Question: at which pressure does the density of TaNbO5 (Immm) reach 6.08 g/cm³, within 0.01 g/cm³? Calculations with PBE in the unnamed plane-wave code answer it. Runs are available only at 0, 1.5, 3 and 4.5 GPa.

At 0 GPa, the first run gives 5.96 g/cm³.

Current value: too low. It is known that pressure raises the density. That points to 3 GPa, which gives 6.04 g/cm³.

The last two runs, joined by a straight line, point to about 4.5 GPa. The closest available setting is 4.5 GPa, which gives 6.08 g/cm³.

This is within the tolerance. The search ends.